The aim is to find, among 12 crystals that contain gallium, a crystal whose minimum direct gap is 3.43 eV to within 0.10 eV. Candidates were calculated one after another using WC in Quantum ESPRESSO 7.5. The geometries were taken from an earlier relaxation performed with PBEsol. The mean atomic mass is available for all candidates and is tabulated here.

```
candidate	structure	mean atomic mass (u)
Zn2Al3GaO8	R-3m	29.24
Na2GaH4ClO4	P4/nmm	18.27
Al3GaSb4	I-42m	79.71
MgScGaO4	R3m	29.00
Al5GaN6	P3m1	24.06
AlGaIn2N4	P3m1	47.80
ScGa2InO6	R3	39.52
Al4Ga2As5P	Cm	54.41
Ga7As2P3N2	Cm	54.20
Y2Sc2GaN5	R3m	40.75
LuGa2InO6	R3	52.52
Ga2CdO4	R3m	45.12
```

Earlier results for crystals that contain gallium show that those with a higher mean atomic mass mostly have a smaller minimum direct gap. This tendency guides the choice of the next candidate.

The search begins with ScGa2InO6, which gives 2.95 eV. The value lies below the target. Zn2Al3GaO8, whose mean atomic mass is lower at 29.24 u, is therefore calculated next and gives 3.51 eV. This crystal meets the target within the tolerance and is the one sought.